This search covers 11 crystals of space group Pnma, and the aim is a minimum direct gap of 4.82 eV within 0.20 eV. Candidates are calculated one by one with PBE in GPAW.

Earlier calculations give the volume per atom of each candidate, as listed below.

```
candidate  volume per atom (Å³)
KNaTe                     34.61
SrCaGe                    31.13
CuSbSe2                   24.57
PbAs2S4                   23.55
KClO3                     18.79
YHO2                      12.20
GeF2                      16.92
SnAs2S4                   23.46
GeAs2S4                   23.10
YAlO3                     10.46
Cs2Se                     46.53
```

In earlier results for crystals of space group Pnma, the minimum direct gap is mostly smaller where the volume per atom is larger. This is used to choose the next candidate.

First in line is SrCaGe, whose minimum direct gap is 0.48 eV. With the result too low, YAlO3 is chosen for its smaller volume per atom of 10.46 Å³. It yields 5.76 eV. According to a straight line through the last two points, a volume per atom of about 14.14 Å³ should meet the target. The closest remaining choice, YHO2 at 12.20 Å³, gives 4.83 eV. This meets the target: YHO2 gives 4.83 eV, after three runs in all.